Finding a crystal with a given band gap among crystals of four elements

Here the question is which of 13 crystals of four elements reaches a band gap of 2.488 eV within 0.100 eV, answered by calculating one candidate at a time with RPBE in GPAW 26.7.0. Structural relaxation had been carried out separately with PBE, prior to the calculations reported here. For each candidate, the known mean atomic mass is given in the following table.

| candidate | mean atomic mass (u) |
|---|---|
| CsYTi2O6 (P4/mmm) | 41 |
| Hf2Ta3MoC6 (Cm) | 89 |
| NiPt3Si3Ge (Pm) | 100 |
| Cd6TeSeS4 (C222) | 84 |
| TiAl2PbO6 (P4/mmm) | 41 |
| BaSrTi2O6 (R3m) | 42 |
| Li3PSeS3 (Ama2) | 28 |
| Mg2WMoO8 (C2) | 38 |
| NiPtAsI (P3m1) | 114 |
| CaHf2PbO6 (I-42m) | 70 |
| LuScSi2O7 (C2) | 35 |
| Ga2In4AsP5 (Pm) | 69 |
| AuHg2PtGe2 (R-3m) | 156 |

Earlier results for crystals of four elements show that those with a higher mean atomic mass mostly have a smaller band gap. This trend guided the choice of candidates.

1. First in line is CsYTi2O6, yielding 1.564 eV.
2. Since the value falls short, a candidate with a lower mean atomic mass comes next. That is Li3PSeS3 (28 u), which gives 2.516 eV.

Because this result lies within the tolerance, this crystal is the one sought, identified after two runs.